The question is which biaxial strain in the (10-10) plane brings the volume per atom of Mg2AsI (P3m1) to 26.96 Å³, within 0.04 Å³. Calculations with PBE in VASP 6.6.1 answer it. The set of possible settings is limited to -2.25, -1.5, -0.75 and 0 %.

The search starts at 0 %. The result is 27.27 Å³. So far the result is too high. Since stretching a crystal usually gives it more volume, the next setting is −1.5 %. It gave 26.68 Å³.

A straight line through the last two results points to roughly −0.79 %. The next run uses −0.75 %, the nearest setting. It yields 26.98 Å³. This is close enough to 26.96 Å³. The search is complete.